To identify the shear strain between [110] and [001] giving a band gap of 1.72 eV (tolerance 0.01 eV) for Ca3PCl3 (Pm-3m), we performed PBE+D3 calculations in Quantum ESPRESSO 7.5 at several settings. Runs are available at 0, +1.2, +2.4 and +3.6 % and at no other settings.

At 0 %, the calculated value is 1.79 eV. Since the first run was made at an extreme setting and the value obtained was too high, the remaining settings all lie on one side. Of these, +1.2 % is the next, and it gives 1.76 eV. The last two values, joined by a straight line, point to about +2.8 %. Since +2.4 % is the closest available setting, it was used next and gives 1.72 eV. As this falls within the tolerance, the search stops, having taken three runs in total.

The table below lists all the calculations described above in the order in which they were carried out.

```
strain (%)  band gap (eV)
0                    1.79
1.2                  1.76
2.4                  1.72
```